# Search over share of Cl replaced by Te for a target gap between filled and empty levels in BeCl2 (Ibam)

At which share of Cl replaced by Te does BeCl2 (Ibam) attain a gap between filled and empty levels of 0.451 eV, within 0.020 eV? The question was addressed by a series of LDA calculations in GPAW. The crystal structures used here had previously been relaxed with r2SCAN+D3(BJ). Calculations are available only at 0, 5, 12.5 and 25 %.

The first run, at 0 %, gave 6.120 eV.

The first run was made at the extreme end of the available settings, and its result was too high. Only settings on one side therefore remain, and 5 % was taken next. It gave 0.619 eV.

The change was in the right direction but insufficient, and 12.5 % was therefore tried next, yielding 0.448 eV.

The target of 0.451 eV is thereby met within the tolerance, and the search was stopped.